Finding a target volume per atom among crystals that contain gallium

Among 15 crystals that contain gallium, we want one whose volume per atom is 11.62 Å³, within 0.70 Å³. The volume per atom comes from SevenNet-0 calculations in SevenNet 0.13.0, one crystal at a time. The mean atomic mass of each candidate is already known. It is listed below.

| candidate | structure | mean atomic mass (u) |
|---|---|---|
| Ga4AsP3 | R-3m | 55.8 |
| GaFe2Sb | P2_1 | 75.8 |
| GaIn2As3 | I-4m2 | 87.4 |
| Sc3GaO6 | R3 | 30.1 |
| Ga2Pt | antifluorite | 111.5 |
| Ga2AsN | P-4m2 | 57.1 |
| Li2GaAu | F-43m | 70.1 |
| MgAlGaO4 | Cm | 26.4 |
| AlGaCu2O4 | Pnnm | 36.0 |
| AlGaCu2O4 | P2/m | 36.0 |
| Ga3In3As5P | P1 | 79.9 |
| LaAl2Ga2 | I4/mmm | 66.5 |
| GaN | rock salt | 41.9 |
| Ga2InSb3 | Cm | 103.3 |
| BaHfGa2O6 | I-42m | 55.1 |

We use a trend from earlier results. In crystals that contain gallium, a higher mean atomic mass usually comes with a larger volume per atom. Candidate 1 is AlGaCu2O4 (P2/m). We get a volume per atom of 10.79 Å³. Too low. We move to a higher mean atomic mass and choose BaHfGa2O6, whose mean atomic mass is 55.1 u. The result is 11.95 Å³. This is the crystal we were looking for.